The search covers 12 crystals that contain aluminium, with the aim of finding an effective electron mass of 0.395 mₑ (tolerance 0.030 mₑ). Candidates were calculated one after another with PBEsol in Quantum ESPRESSO 7.5.

Values of the minimum direct gap from earlier calculations are collected below for all candidates.

\begin{tabular}{lr}
\hline
candidate & minimum direct gap (eV) \\
\hline
Al3BAs4 (Amm2) & 0.40 \\
Sc3Al3Ga2N8 (Pm) & 2.81 \\
LaScAl2O6 (R32) & 3.86 \\
AlInO3 (I4/mcm) & 0.88 \\
Al3InO6 (R3) & 3.76 \\
YAlO3 (P6\_3/mmc) & 3.94 \\
Y2ScAlO6 (R-3) & 4.42 \\
AlInO3 (R3m) & 2.46 \\
Al4GaBN6 (Cm) & 3.83 \\
Al3Ga2In2As7 (I-4m2) & 0.67 \\
Al2GaInO6 (P-3m1) & 2.80 \\
Al2InSbAs2 (I-4m2) & 0.62 \\
\hline
\end{tabular}

Earlier results for crystals that contain aluminium show that those with a larger minimum direct gap mostly have a larger effective electron mass. This trend guided the choice of candidates.

The first candidate is Sc3Al3Ga2N8, with an effective electron mass of 0.297 mₑ.

This is below the target, so a crystal with a larger minimum direct gap was chosen next: Al3InO6, whose minimum direct gap is 3.76 eV. It gives 0.359 mₑ.

Linear estimate: a minimum direct gap of about 4.31 eV. Nearest remaining candidate: Y2ScAlO6, with 4.42 eV. Result: 0.842 mₑ.

The linear estimate from the last two results is a minimum direct gap of about 3.81 eV. The closest remaining candidate is Al4GaBN6, with 3.83 eV, and it yields 0.328 mₑ.

From a straight line through the previous two results, the target corresponds to a minimum direct gap of about 3.91 eV. YAlO3, at 3.94 eV, is nearest among those left. Its result is 0.402 mₑ.

With this result within the tolerance, the search is complete. It required five runs.